We searched 9 crystals of space group C2 that contain sulfur for one with a band gap of 0.16 eV, within 0.04 eV, calculating the band gap of each candidate in turn with rVV10 in the unnamed plane-wave code.

For each candidate, the volume per atom was available from previous calculations. These values are listed here.

\begin{tabular}{lr}
\hline
candidate & volume per atom (Å³) \\
\hline
VFeP2S6 & 19.49 \\
VMnP2S6 & 19.97 \\
AgBP2S6 & 21.12 \\
Hf3Te2Se2S2 & 27.41 \\
BiTeS2 & 30.56 \\
ZrHf2Te2Se2S2 & 27.47 \\
CoPS3 & 18.05 \\
VNiP2S6 & 19.33 \\
VCoP2S6 & 19.31 \\
\hline
\end{tabular}

For crystals of space group C2 that contain sulfur, earlier results had shown that the volume per atom and the band gap mostly rose together, with a larger volume per atom giving a larger band gap. We relied on this when choosing.

1. First, BiTeS2 was calculated, giving a band gap of 0.32 eV.
2. Since the value was too high, the next candidate had a smaller volume per atom. This was ZrHf2Te2Se2S2, with a volume per atom of 27.47 Å³, and it gave 0.18 eV.

This was the crystal in question, found after two runs.